## Looking among crystals that contain arsenic for one with a given Young's modulus

Out of 11 crystals that contain arsenic, which one has a Young's modulus of 34.91 GPa within 3.00 GPa? Candidates are calculated one at a time with PET-MAD-S 1.6 in UPET 0.3.1 to answer this. Here are the values of mean nearest-neighbour distance for the candidates, all from earlier calculations:

| candidate | mean nearest-neighbour distance (Å) |
|---|---|
| CsHg4As3 (P4/mmm) | 2.896 |
| Al5In2Sb6As (Cm) | 2.640 |
| AlGaSbAs (I2_12_12_1) | 2.521 |
| Ga2SbAsN2 (P3m1) | 2.141 |
| In5As2P3 (C2) | 2.574 |
| Cs2AuAsCl6 (P4/mmm) | 2.736 |
| Ga2InBi2As (I-4m2) | 2.669 |
| Al2InAsP2 (Imm2) | 2.428 |
| AlIn3SbAsP2 (Ima2) | 2.512 |
| ZnGeAsP (R3m) | 2.345 |
| Al2Ga3InAs4N2 (Cm) | 2.134 |

In earlier results for crystals that contain arsenic, those with a larger mean nearest-neighbour distance have mostly had a lower Young's modulus, and this guides the choice here. Starting with Ga2SbAsN2, the calculation gives 67.37 GPa. That is too high, so the next candidate should have a mean nearest-neighbour distance that is larger: Al2InAsP2, with 2.428 Å. It gives 97.48 GPa. The result for Al2InAsP2 moved away from the target, against the rule of thumb, so the mean nearest-neighbour distance is evidently not all that matters. The search continues regardless. As the result lies above the target, the search continues with CsHg4As3, where the mean nearest-neighbour distance is larger at 2.896 Å, and obtains 25.15 GPa. Being too low, this calls for a candidate with a mean nearest-neighbour distance that is smaller. Cs2AuAsCl6, at 2.736 Å, gives 33.14 GPa. This is the crystal we were looking for, so the search stops here.